The task was to set the number of layers so that HfS2 (CdI2 type) had a minimum direct gap of 2.07 eV, within 0.01 eV. Calculations with PBE in PySCF 2.15.1 answered it. A prior relaxation with PBE+D3(BJ) supplied the crystal structures. We could run the calculations at 1, 2, 3 and 4 layers and at no other settings.

We started at 3 layers. The result was 2.02 eV. The value lay below the target. One run could not tell us which way to move. At 1 layer, we got 2.09 eV.

One result at 1 layer was on one side and one at 3 layers on the other. We ran at 2 layers, between them, and got 2.07 eV. This lay within the tolerance of the target, so we stopped.